# Finding the pressure that gives BaPbH6 (R-3m) a chosen change in volume per atom

This search asks which pressure gives BaPbH6 (R-3m) a change in volume per atom of -14.712 %, with a tolerance of 0.700 %. The answer comes from a series of calculations with PBEsol in GPAW. Only 4, 8, 12 and 16 GPa are available as settings for the runs, and any answer must be chosen from among them.

We begin with a first run at 12 GPa, which gives -19.703 %. That lies below the target, and one run alone cannot tell us the direction. A second run at 16 GPa gives -23.320 %.

A straight line through the last two runs reaches the target at about 6.5 GPa. The nearest setting available is 8 GPa, and it gives -15.166 %. That result is close enough to the target, -14.712 %, and the search ends after three runs.